Picking one of the crystals of space group P3m1 by its lattice parameter a

Among 12 crystals of space group P3m1, which one reaches a lattice parameter a of 3.558 Å, within 0.040 Å? We calculate the lattice parameter a with PBE+D3(BJ) in CP2K, candidate by candidate. The table gives the known mean atomic mass of each candidate:

```
candidate	mean atomic mass (u)
SiC	20.05
ZnHgSbI	128.66
Zn8Se3S5	57.52
Al4Te2SeS	59.27
Cu2AsBr	70.48
Al3CuAg	50.47
Ga3As2P	65.00
Ga6PN5	43.28
Ge2SeS3	53.40
GaIn2AsN2	67.05
AlB2SbP2	38.72
ZnHgTeSe	118.14
```

The trend holds within crystals of space group P3m1. Earlier results link a higher mean atomic mass to a larger lattice parameter a in most cases. So the mean atomic mass guides the choice.

We calculate Zn8Se3S5 first. Its lattice parameter a is 3.883 Å.

The last result is too high. So the next candidate has a lower mean atomic mass: AlB2SbP2, at 38.72 u. It gives 3.586 Å.

This is the crystal we wanted. No further candidates are needed.